Screening crystals of three elements for a given band gap

The task is to find, among 9 crystals of three elements, one whose band gap is 1.307 eV to within 0.080 eV. Each candidate is calculated in turn with HSEsol in the unnamed code. The crystal structures were relaxed beforehand with a different method, PBE+D3(BJ).

For every candidate we already know the mean atomic mass, as the following table shows.

\begin{tabular}{lrr}
\hline
candidate & structure & mean atomic mass (u) \\
\hline
GaCuCl4 & P2/m & 45.8 \\
SnSeS & P-3m1 & 76.6 \\
CuBiO2 & P4mm & 76.1 \\
Sn2Se3S & P-6m2 & 84.4 \\
NaInCl4 & P3m1 & 46.6 \\
TaTeS & P-6m2 & 113.5 \\
ZrSeS & P-3m1 & 67.4 \\
InCuCl4 & P2/m & 53.4 \\
TiAsCl & P3m1 & 52.7 \\
\hline
\end{tabular}

The search is guided by a trend seen in earlier results for crystals of three elements, where a higher mean atomic mass mostly goes with a smaller band gap.

We start with CuBiO2. Its band gap is 0.000 eV. The result is below the target, so the next candidate should have a lower mean atomic mass. We take NaInCl4, whose mean atomic mass is 46.6 u, and get 1.192 eV. That is too low, so we turn to a crystal with a lower mean atomic mass: GaCuCl4, with 45.8 u. It gives 2.256 eV. After three runs, the search ends without a match. The results so far, together with the rule that guided the search, place the wanted crystal at a mean atomic mass between 45.8 u and 46.6 u, but none of the untried candidates falls in that range. The closest result was that of NaInCl4, at 1.192 eV.